This search concerns Tl2O (antifluorite): which pressure brings its density to 10.1 g/cm³, within 0.1 g/cm³? Each run is a calculation with PBEsol in the unnamed plane-wave code. Runs can be carried out at the following settings only: -2, -1, 0, 0.3, 0.7, 1.5, 3, 5, 7.5 and 10 GPa.

The first run, at 0 GPa, gives 10.6 g/cm³. As pressure raises the density, and the present result is too high, the setting −2 GPa lies on the appropriate side. Its run gives 10.1 g/cm³. This is within the tolerance, and the search ends here.